Setting the biaxial strain in the (001) plane to hit a target electronic permittivity for BAs (zinc blende)

To find the biaxial strain in the (001) plane that gives BAs (zinc blende) an electronic permittivity of 9.937 (within 0.005), I ran VASP 6.6.1 with PBE at several settings. The calculations can only be done at -0.5, 0, +0.5 and +1 %, so those are the values to pick from.

I started at 0 %. That gave 9.863.

The value was too low. With one point I didn't know the direction, so I tried +1 %. That gave 9.940.

This lies within the tolerance of the target. The search took two runs.